Looking for a band gap of 0.352 eV within 0.030 eV among 8 crystals that contain scandium, calculating one candidate at a time with PBEsol in FLEUR. All geometries had been relaxed with PBE before this step. Known mean atomic mass values for the candidates:

```
candidate,structure,mean atomic mass (u)
YScGa4N6,Cm,41.4
Sc4Al2CuIr,R-3m,61.2
ScInN2,P4/mmm,46.9
ScCo6Ge6,P6/mmm,64.2
ScNbIr6B,F-43m,144.7
Sc3InN4,Cmmm,38.2
ScAlN2,P4/mmm,25.0
ScGaN2,P4/mmm,35.7
```

Earlier work on crystals that contain scandium suggests a rule of thumb: where the mean atomic mass is higher, the band gap is mostly smaller. We follow it here. Sc4Al2CuIr goes first and gives 0.000 eV. Too low, so we chose ScInN2, with a lower mean atomic mass of 46.9 u. It gives 0.341 eV. So this crystal is the one the search was after. Done after two runs.